### A search among sheets that contain selenium for a prescribed minimum direct gap

The target is a minimum direct gap of 0.935 eV ± 0.030 eV. Among 10 sheets that contain selenium, candidates are calculated one by one using r2SCAN+D3(BJ) (VASP 6.6.1).

For each candidate, the mean nearest-neighbour distance is available from earlier calculations and is given in the table below.

| candidate | form | mean nearest-neighbour distance (Å) |
|---|---|---|
| WSe2 | single layer | 2.532 |
| ScInSe3 | single layer | 2.577 |
| SnSeS | parallel, Se over Sn | 2.626 |
| In4TeSe2S | 2 layers | 2.629 |
| BiSbTeSe2 | parallel, Se over Te | 2.898 |
| Hf2TiSe6 | 2 layers | 2.606 |
| Ga2In2SeS3 | single layer | 2.388 |
| GaInSe2 | parallel, Se over Ga | 2.555 |
| In6TeSe2S3 | 2 layers | 2.583 |
| Mo2SeS3 | single layer | 2.420 |

For sheets that contain selenium, a smaller minimum direct gap is mostly found together with a larger mean nearest-neighbour distance, according to earlier results. Candidates are chosen accordingly.

Starting with SnSeS, the minimum direct gap is 1.381 eV. Since the result is too high, the next candidate has a larger mean nearest-neighbour distance. In4TeSe2S, with 2.629 Å, gives 1.442 eV. For In4TeSe2S, the deviation from the target increased against expectation. Mean nearest-neighbour distance alone does not determine the outcome. The next candidate, BiSbTeSe2, has a larger mean nearest-neighbour distance of 2.898 Å, chosen because the last result was too high. Its result is 0.926 eV. BiSbTeSe2 meets the target with 0.926 eV (target 0.935 eV), after three runs.